A volume per atom of 33.612 Å³, within 0.900 Å³, is sought among 15 crystals of two elements, calculating the candidates one by one with revPBE+D3(BJ) in CP2K 2026.2. The candidates and their known mean atomic mass are these:

<table>
<tr><th>candidate</th><th>mean atomic mass (u)</th></tr>
<tr><td>GaS (P6_3/mmc)</td><td>50.9</td></tr>
<tr><td>CdO (wurtzite)</td><td>64.2</td></tr>
<tr><td>Bi2Te3 (R-3m)</td><td>160.2</td></tr>
<tr><td>Ge3N4 (P6_3/m)</td><td>39.1</td></tr>
<tr><td>InS (C2/m)</td><td>73.4</td></tr>
<tr><td>Al2O3 (C2/m)</td><td>20.4</td></tr>
<tr><td>ZnO (zinc blende)</td><td>40.7</td></tr>
<tr><td>NaI (rock salt)</td><td>74.9</td></tr>
<tr><td>ZnTe (wurtzite)</td><td>96.5</td></tr>
<tr><td>LaCu2 (P6/mmm)</td><td>88.7</td></tr>
<tr><td>GaF3 (R-3c)</td><td>31.7</td></tr>
<tr><td>TeSe (C2)</td><td>103.3</td></tr>
<tr><td>Ge3N4 (Fd-3m)</td><td>39.1</td></tr>
<tr><td>MgS2 (R-3m)</td><td>29.5</td></tr>
<tr><td>SrCa (Pmmn)</td><td>63.8</td></tr>
</table>

Among crystals of two elements, a higher mean atomic mass has mostly come with a larger volume per atom in earlier results, which guides the selection.

The first candidate is Al2O3, with a volume per atom of 9.309 Å³. Since the result is too low, TeSe is taken next, with its higher mean atomic mass of 103.3 u. It gives 27.153 Å³. The result is too low, which points to a higher mean atomic mass. The next candidate is therefore Bi2Te3, with a mean atomic mass of 160.2 u, and it gives 33.001 Å³. This is the crystal in question, and no further candidates need be examined.